We want to find, among 11 crystals with the spinel structure that contain sulfur, a crystal whose mean nearest-neighbour distance is 2.43 Å, allowing 0.02 Å. The mean nearest-neighbour distance is calculated for one candidate after another with PET-MAD-S 1.6 in UPET.

We already know the mean atomic mass of all candidates, as follows.

```
candidate  mean atomic mass (u)
MgAl2S4                    29.5
Co2NiS4                    43.5
CoNi2S4                    43.5
Na2WS4                     51.2
MgSc2S4                    34.6
ZnIn2S4                    60.5
In2CdS4                    67.2
FeNi2S4                    43.1
In2HgS4                    79.8
MgIn2S4                    54.6
In2CuS4                    60.2
```

Earlier results for crystals with the spinel structure that contain sulfur show that those with a higher mean atomic mass mostly have a larger mean nearest-neighbour distance, and this guides the choice.

Our first choice is In2CuS4. The result is 2.40 Å. The value falls short, so we go to ZnIn2S4, whose mean atomic mass of 60.5 u is higher. We obtain 2.44 Å. So this is the crystal in question, and no further candidates need to be checked.